We determine at what biaxial strain in the (001) plane the mean nearest-neighbour distance of MgSc2S4 (spinel) comes to 2.4805 Å within a tolerance of 0.0020 Å. The calculations are carried out with PET-OMat-S in UPET. Only the settings -3, -1.5, 0, +1.5 and +3 % are admissible in the runs, which means that the search proceeds over these values alone.

We begin at 0 %, where the calculation yields 2.5013 Å. As the current result is too high and stretching a crystal usually moves its atoms apart, the search continues on the side this indicates, with -3 %. That run gives 2.4792 Å. The result therefore agrees with the target of 2.4805 Å within the tolerance, and no further runs are needed. If the runs are interpolated, the setting at which the value is exactly 2.4805 Å comes to about -2.82 %.